This record follows a search through 12 crystals that contain copper for a longitudinal speed of sound of 2.89 km/s, within 0.07 km/s. Each candidate is calculated in turn with PET-MAD-S 1.6, using UPET 0.3.1. Earlier calculations provide the volume per atom for all candidates. They are collected here.

| candidate | structure | volume per atom (Å³) |
|---|---|---|
| NbCu5 | P6_322 | 12.72 |
| CuAgBr2 | P-4m2 | 26.11 |
| InCu2Pd2SnBi2 | P3m1 | 20.57 |
| Al2Cu | antifluorite | 15.94 |
| Cu2HgPbS4 | I-42m | 22.19 |
| ZnCu2GeSe4 | I-4 | 21.84 |
| Cu2GeSe2S | Imm2 | 20.49 |
| Al2CuPt | P3m1 | 14.52 |
| Cu3AsS4 | I-42m | 18.17 |
| AlTlCu2SeS3 | P1 | 21.04 |
| NaCuSnN2 | P-4m2 | 15.43 |
| TaCu5 | P6_322 | 12.68 |

Among crystals that contain copper, a larger volume per atom has mostly gone with a lower longitudinal speed of sound in earlier results. We use this to pick the next candidate. We start with Cu2GeSe2S. Its longitudinal speed of sound is 4.47 km/s. The value is too high, which points to a larger volume per atom. The next choice, CuAgBr2 at 26.11 Å³, yields 2.90 km/s. This crystal meets the target of 2.89 km/s, and the search stops after two runs.